Target: a surface energy of 2.595 J/m² for Zr2N (rutile), within 0.008 J/m². The thickness of a film with (100) faces is varied. Runs use PBEsol in GPAW. Runs are available only at 5.4, 8.1, 10.7 and 13.4 Å.

At 5.4 Å, the first run gives 2.503 J/m². Since the first value was too low and came from an end setting, the search can only move one way. It moves to 8.1 Å, which gives 2.596 J/m². That is close enough to 2.595 J/m². Search done after two runs.